The search covers 14 crystals that contain silver, looking for an elastic constant C12 of 31 GPa with a tolerance of 5 GPa. Each candidate is calculated separately with SevenNet-l3i5 in SevenNet.

Earlier calculations provide the volume per atom of all candidates, as summarized below.

\begin{tabular}{lr}
\hline
candidate & volume per atom (Å³) \\
\hline
CsAg3O2 (P-3m1) & 26.17 \\
Co3Ag3Sn2 (R3m) & 15.87 \\
RbIn6Ag4 (P-6m2) & 25.42 \\
Al4CoNiAg2 (I4mm) & 13.92 \\
AlCoAgPt (P4mm) & 14.24 \\
Zr4Ti4ZnAg3 (I4mm) & 19.14 \\
AgAu2Pd (P-6m2) & 17.43 \\
Al2Cu2Ag (R3m) & 14.55 \\
MgZnAgGe (F-43m) & 18.36 \\
Co4Cu3Ag (I4/mmm) & 12.30 \\
InAgO (P4/mmm) & 17.37 \\
NaAgO (P4/mmm) & 16.05 \\
MnAg2N2 (P-3m1) & 12.12 \\
Al2CoAg (P4/mmm) & 14.06 \\
\hline
\end{tabular}

Earlier results for crystals that contain silver show that those with a larger volume per atom mostly have a lower elastic constant C12, and this guides the choice of candidates.

For CsAg3O2, the first candidate, the result is 24 GPa. Since the result falls short of the target, the next choice is RbIn6Ag4, whose volume per atom of 25.42 Å³ is smaller. It yields 34 GPa. This crystal is the one sought, which ends the search after two runs.